## Tuning of PdPtSi2 (Pmc2_1) toward a target transverse strain by means of the strain along [001] under uniaxial stress

Calculations with r2SCAN, performed in VASP 6.6.1, are used to find the strain along [001] under uniaxial stress that brings the transverse strain of PdPtSi2 (Pmc2_1) to -0.60 % within 0.06 %. Runs are possible at -2, -1, +1 and +2 % only, and no other settings were considered.

The search is started at +1 %, which yields -0.30 %. Because a crystal that is stretched in one direction usually shrinks across it, and the current value is too high, the search was moved to +2 %. There, -0.60 % was obtained. This result meets the target within the tolerance. The search was accordingly concluded, two runs having been made in all.